The question: which of 17 crystals that contain magnesium has a formation energy of −2.14 eV/atom, within 0.10 eV/atom? The formation energy is calculated with PBEsol in VASP, for one candidate at a time. From earlier calculations we have the volume per atom of all candidates. The table lists them.

```
candidate       structure  volume per atom (Å³)
MgSnTeSe              R3m                 26.13
MgCu2SiSe2S2         Fmm2                 19.85
CaMg2C3N6            C2/m                 11.87
Mg2CdSe2S            Imm2                 25.60
Li3MgGa4            P-4m2                 16.11
Mg4ZrTiO8            C2/m                 11.24
La6MgIn            P4/mmm                 31.14
Mg6P3BrCl2            R32                 23.01
MgZn3Hg2Se6            P1                 25.03
MgSO4                Pnma                 11.37
MgHgSi2S6              R3                 18.48
Mg2ZrHfO6            I4/m                 12.20
Mg3ZnSi2Sn2O12         P1                 11.20
MgSn2As2             R-3m                 23.63
MgPb2TeSe2           Imm2                 27.71
CaMg14Ta            P-6m2                 22.60
MgZnAsF             P-6m2                 18.59
```

Among crystals that contain magnesium, a larger volume per atom mostly goes with a higher formation energy. We use this to choose the next candidate.

Our first choice is La6MgIn. The calculation gives −0.17 eV/atom. A smaller volume per atom should bring the value down. So we try MgHgSi2S6, at 18.48 Å³. The result is −0.64 eV/atom. That is too high. So we pick a crystal with a smaller volume per atom: Mg3ZnSi2Sn2O12, whose volume per atom is 11.20 Å³. It gives −2.32 eV/atom. The last two results, joined by a straight line, point to a volume per atom of roughly 11.98 Å³. Next: CaMg2C3N6 (11.87 Å³), result −0.77 eV/atom. The result is above the target. We move to Mg4ZrTiO8, with a smaller volume per atom of 11.24 Å³. Its result is −3.01 eV/atom. The result is below the target. We move to MgSO4, with a larger volume per atom of 11.37 Å³. Its result is −2.08 eV/atom. That is the crystal we wanted. It took six runs.